The search covers 8 crystals of two elements, of which one with a volume per atom of 17.2 Å³, to within 0.6 Å³, is required. Each candidate is calculated individually with revPBE in VASP.

For each candidate, the mean atomic mass is already available and is listed below.

| candidate | structure | mean atomic mass (u) |
|---|---|---|
| PtTe2 | CdI2 type | 150.1 |
| MnAs | NiAs type | 64.9 |
| TiC | rock salt | 29.9 |
| TaF3 | ReO3 type | 59.5 |
| BiTe | R-3m | 168.3 |
| Pd3B | Cu3Au type | 82.5 |
| MoSi2 | I4/mmm | 50.7 |
| CuO | P4_2/mmc | 39.8 |

The choice is guided by a trend in earlier results for crystals of two elements: those with a higher mean atomic mass mostly show a larger volume per atom.

MoSi2 is calculated first and gives 13.7 Å³.

Since the value falls short of the target, the next candidate should have a higher mean atomic mass. The choice falls on MnAs (64.9 u), which gives 16.8 Å³.

Accordingly, this is the crystal that was looked for, and no further candidates need be examined.